Out of 13 films that contain gallium, which one has a minimum direct gap of 2.153 eV within 0.060 eV? Candidates are calculated one at a time with r2SCAN in the unnamed code to answer this.

The candidates and their mean nearest-neighbour distances, as obtained in earlier calculations, are as follows:

| candidate | crystal structure | film | mean nearest-neighbour distance (Å) |
|---|---|---|---|
| GaInSb2(100) | Pmn2_1 | 4.5 Å | 2.662 |
| AlGaInAs3(10-10) | P6_3mc | 7.1 Å | 2.457 |
| GaBiO3(001) | Pcca | 9.9 Å | 1.890 |
| ScGaCu2O4(11-20) | P-3m1 | 4.6 Å | 1.851 |
| GaInS3(11-20) | R3c | 12.7 Å | 2.292 |
| AlGa2As3(100) | Imm2 | 6.0 Å | 2.438 |
| GaAlN2(100) | P-4m2 | 14.1 Å | 1.884 |
| AlGa3PN3(010) | Cm | 5.0 Å | 1.926 |
| Al4GaSb5(100) | Imm2 | 8.7 Å | 2.651 |
| Ga2GeTe(110) | I-42d | 16.8 Å | 2.506 |
| AlGaAsN(11-20) | P3m1 | 10.6 Å | 2.024 |
| AlGa3P2N2(010) | Cm | 7.0 Å | 1.990 |
| Ga4CdBi4S(010) | R3m | 6.6 Å | 2.630 |

The choice of candidates is guided by earlier results for films that contain gallium, in which a larger mean nearest-neighbour distance has mostly gone together with a smaller minimum direct gap. The first candidate is GaAlN2(100), and its minimum direct gap comes out at 2.740 eV. Being too high, this calls for a candidate with a mean nearest-neighbour distance that is larger. GaInS3(11-20), at 2.292 Å, gives 1.829 eV. The value falls short, so the next choice is AlGa3P2N2(010), whose mean nearest-neighbour distance of 1.990 Å is smaller. Its result is 2.024 eV. That is too low, so the next candidate should have a mean nearest-neighbour distance that is smaller: AlGa3PN3(010), with 1.926 Å. It gives 1.713 eV. The result for AlGa3PN3(010) moved away from the target, against the rule of thumb, so the mean nearest-neighbour distance is evidently not all that matters. The search continues regardless. Being too low, this calls for a candidate with a mean nearest-neighbour distance that is smaller. GaBiO3(001), at 1.890 Å, gives 2.195 eV. This is the crystal we were looking for, so the search stops here.